The search looks for the biaxial strain in the (0001) plane that brings the Fermi velocity of MoP (NiAs type) to 5.940 ×10⁵ m/s within 0.003 ×10⁵ m/s, using WC calculations in FLEUR. The structures were relaxed beforehand with r2SCAN. Only the settings -2, -1, 0, +1 and +2 % are available for runs.

Run 1 at 0 %: 5.911 ×10⁵ m/s.

To find the direction from a result that is too low, a second run is made at −2 %, giving 5.946 ×10⁵ m/s.

The target is bracketed by −2 % and 0 %. A run at −1 %, in between, gives 5.932 ×10⁵ m/s.

Neither of the neighbouring settings −2 % and −1 % gives a result within the tolerance, although 5.940 ×10⁵ m/s lies between their results. The nearer result is that of −2 %, 5.946 ×10⁵ m/s. The target would be reached at about −1.6 % on a straight line between them.